### A search for a given maximum atomic spin moment among films with (111) faces that contain nickel

Task: among 10 films with (111) faces that contain nickel, find one with a maximum atomic spin moment of 0.699 μB, within 0.090 μB. Each candidate is calculated separately with PBEsol in SIESTA 5.4.2. Earlier calculations give the density of states near the Fermi level of each candidate, listed in the table below.

```
candidate      crystal structure                     film  DOS within 0.2 eV of the Fermi level (states/eV per atom)
Ni6CuAg(111)                   –   8 Å, Ag at the surface                                                        1.4
MnNi3(111)            Cu3Au type                    8.1 Å                                                        1.2
Ni3Cu(111)                     –   8 Å, Cu at the surface                                                        1.4
Ni6CuPt(111)                   –   8 Å, Pt at the surface                                                        1.6
Ni(111)                      fcc                   18.0 Å                                                        1.7
CoNi6Cu(111)                   –   8 Å, Co at the surface                                                        1.4
Ni2Pd3(111)                    –  11 Å, Ni at the surface                                                        1.9
Fe3Ni(111)            Cu3Au type                    4.0 Å                                                        1.1
V2Ni3Si4(111)                  –    9 Å, V at the surface                                                        0.7
FeNi3(111)            Cu3Au type                    8.1 Å                                                        0.8
```

Among films with (111) faces that contain nickel, earlier results show that a higher density of states near the Fermi level mostly goes with a smaller maximum atomic spin moment. We use this to choose the next candidate.

As a first candidate, V2Ni3Si4(111) gives 1.471 μB. Too high. A higher density of states near the Fermi level is needed, so Fe3Ni(111) (1.1 states/eV per atom) is next, giving 2.734 μB. The result for Fe3Ni(111) moved away from the target, against the rule of thumb, so density of states near the Fermi level is not all that counts. The search goes on. With the value above the target, Ni(111) is chosen for its higher density of states near the Fermi level of 1.7 states/eV per atom. It yields 0.675 μB. Here the search ends, since this is the crystal we wanted.